Finding a crystal with a given bulk modulus among crystals that contain copper

To find which of 14 crystals that contain copper reaches a bulk modulus of 104.3 GPa within 6.0 GPa, candidates are calculated in turn with SevenNet-l3i5 in SevenNet. Earlier calculations provide the volume per atom for every candidate. These values are collected in the following table.

| candidate | volume per atom (Å³) |
|---|---|
| ZnCu2GeTe4 (Ama2) | 28.3 |
| AlCuPtRu2 (I4mm) | 13.5 |
| CeYCu4Si2Ge2 (P4mm) | 16.7 |
| NiCu2PdSn4 (P-3m1) | 19.0 |
| ZnAlCu12Bi2 (P-6m2) | 14.4 |
| ZnCdCu2O4 (P4/mmm) | 10.8 |
| Cu7Au (P-6m2) | 12.7 |
| KCuAs (P6_3/mmc) | 25.3 |
| AlIn3Cu4O8 (C2/m) | 13.2 |
| Cu3Ag2 (R-3m) | 14.4 |
| Al5NiCu (Cm) | 14.5 |
| Co2Cu (I4/mmm) | 11.4 |
| AlCu6Si (Pmm2) | 12.2 |
| CoCu (Cmmm) | 11.3 |

The search is guided by a trend seen in earlier results for crystals that contain copper, where a larger volume per atom mostly comes with a lower bulk modulus.

Starting with AlIn3Cu4O8, we obtain 131.2 GPa. The value is above the target. The next candidate therefore has a larger volume per atom: Al5NiCu, at 14.5 Å³, gives 103.6 GPa. This is the crystal the search was looking for, so no further candidates need to be checked.